Cd4TeSeS2 (Pm): choosing the share of Cd replaced by Zn to reach a target volume per atom

For Cd4TeSeS2 (Pm), we search for the share of Cd replaced by Zn that brings the volume per atom to 25.712 Å³ within 0.300 Å³. Each run is a PBEsol calculation in VASP 6.6.1. For this question the available settings are 0, 37.5, 50, 75 and 100 %. Intermediate values cannot be run.

We start at 75 % and obtain 23.436 Å³.
Since the result is too low and the direction is not yet known, a second run follows at 37.5 %, giving 25.546 Å³.
Since this is within the tolerance, we stop here.